Among 8 sheets that contain germanium, we seek one whose band gap equals 3.864 eV within 0.080 eV, evaluating the candidates one after another with r2SCAN+D3(BJ) in VASP 6.6.1.

Values of the mean nearest-neighbour distance from earlier calculations are available for all candidates and appear in the table that follows.

| candidate | form | mean nearest-neighbour distance (Å) |
|---|---|---|
| GeSnBi4Te8 | 2 layers | 3.02 |
| GeSnSe4 | 2 layers | 2.60 |
| GeSeS | 3 layers | 2.46 |
| GeSn2Te6 | single layer | 2.88 |
| GeSn2Te4Se2 | single layer | 2.76 |
| Ge3Sb2O9 | 2 layers | 1.78 |
| CdGeBr6 | 3 layers | 2.53 |
| Ge2CO2 | 3 layers | 1.83 |

Among sheets that contain germanium, a larger mean nearest-neighbour distance has mostly gone with a smaller band gap in earlier results, which helped direct the search.

1. We begin with GeSnBi4Te8, which gives 0.000 eV.
2. With the result too low, the search moves to Ge3Sb2O9, whose mean nearest-neighbour distance of 1.78 Å is smaller, and obtains 3.910 eV.

That places it within the tolerance, and the search concludes after two runs.